Runs with PBEsol in VASP 6.6.1 are used to find the pressure that brings the mean nearest-neighbour distance of Sr3BiAs (Pm-3m) to 3.036 Å, within 0.007 Å. The choice is limited to 0, 1.5, 3 and 4.5 GPa, since runs are possible only there.

At 4.5 GPa, the first run gives 3.021 Å.
So far the result is too low, and pressure usually brings the atoms closer together. The search therefore continues with 3 GPa, giving 3.054 Å.
The search ends without a match. Settings 3 GPa and 4.5 GPa are neighbours whose results enclose 3.036 Å, yet both miss the tolerance. The best available is 4.5 GPa (3.021 Å), and interpolating between the two gives about 3.8 GPa.